Objective: a minimum direct gap of 1.289 eV ± 0.020 eV for LiZnP (half-Heusler), reached by adjusting the biaxial strain in the (001) plane. Method: PBE, run in Elk 10.4.9. Calculations are restricted to the settings -2, -1, 0, +1 and +2 %.

At 0 %, the first calculation yields 1.523 eV. Above target. A run at -1 % is added to determine the direction and returns 1.589 eV. Moving the other way, to +1 %, gives 1.404 eV. A straight line through the two latest points meets the target near +2.2 %, so +2 % is chosen. Result: 1.280 eV. That meets the target of 1.289 eV within the set tolerance, so no further runs are needed.